Target work function: 4.8 eV, within 0.1 eV. Candidates: 9 films with (001) faces that contain germanium. Calculated one by one, PBEsol, GPAW.

The table lists the mean nearest-neighbour distance for each candidate. These values come from earlier calculations.

| candidate | crystal structure | film | mean nearest-neighbour distance (Å) |
|---|---|---|---|
| Ti2WGe6(001) | C222 | 6.7 Å | 2.634 |
| Ta3SiGe5(001) | C2 | 13.4 Å | 2.615 |
| Ta3Si2Ge4(001) | C2 | 6.7 Å | 2.624 |
| MoGe(001) | P2_13 | 7.4 Å | 2.509 |
| Pt2SiGe(001) | – | 7 Å, Ge at the surface | 2.396 |
| CoPdSiGe(001) | P2_1 | 14.1 Å | 2.356 |
| ZrAgGe(001) | I4/mmm | 7.2 Å | 2.740 |
| ZrGe(001) | rock salt | 5.4 Å | 2.735 |
| Ta3Si2Ge2Sn2(001) | – | 13 Å, Sn at the surface | 2.610 |

Among films with (001) faces that contain germanium, earlier results link a larger mean nearest-neighbour distance to a smaller work function in most cases. The choice follows this.

Ta3Si2Ge2Sn2(001) first. Result: 4.0 eV. Under target, so smaller mean nearest-neighbour distance next. Candidate Pt2SiGe(001), mean nearest-neighbour distance 2.396 Å. Result: 4.9 eV. This is the one. We stop here.